Question: at which pressure does the mean nearest-neighbour distance of ScInN2 (R-3m) reach 2.253 Å, within 0.001 Å? Calculations with PET-MAD-S 1.6+D3(BJ) in UPET answer it. Runs are possible only at the following settings: 0, 2, 4 and 6 GPa.

A first run at 0 GPa yields 2.260 Å.

So far the value is too high, and pressure usually brings the atoms closer together. Hence the next run uses 4 GPa. Result: 2.246 Å.

By a straight line through the last two points, the target lies at about 2.0 GPa. 2 GPa is nearest and gives 2.253 Å.

This matches the target of 2.253 Å within the tolerance, so the search ends after three runs.

The table lists every run, in order of execution.

```
pressure (GPa)  mean nearest-neighbour distance (Å)
0                                             2.260
4                                             2.246
2                                             2.253
```